Target: a longitudinal speed of sound of 5.341 km/s, within 0.100 km/s, among 11 crystals of space group P4/mmm. Each candidate is calculated in turn with MACE-MPA-0 in MACE 0.3.16. The candidates and their mean nearest-neighbour distance, taken from earlier calculations:

```
candidate  mean nearest-neighbour distance (Å)
Ba2NbSbO6                                 2.25
FeNiAu2                                   2.74
InCu6Sn                                   2.73
Al5CoRu4                                  2.58
CoRu2W                                    2.66
LuTiN2                                    2.24
MgTiPd2                                   2.74
TaCo2Ag                                   2.63
TiAl2Ag                                   2.79
FeNiPd2                                   2.67
KLaSn2O6                                  2.21
```

Among crystals of space group P4/mmm, a larger mean nearest-neighbour distance has mostly gone with a lower longitudinal speed of sound in earlier results. The choice is guided by this. The first candidate is InCu6Sn, with a longitudinal speed of sound of 4.292 km/s. Too low. Next comes Al5CoRu4, whose mean nearest-neighbour distance is smaller (2.58 Å). Result: 6.801 km/s. Linear estimate: a mean nearest-neighbour distance of about 2.67 Å. Nearest remaining candidate: FeNiPd2, at 2.67 Å. Result: 5.274 km/s. This crystal is the one sought, and the search ends.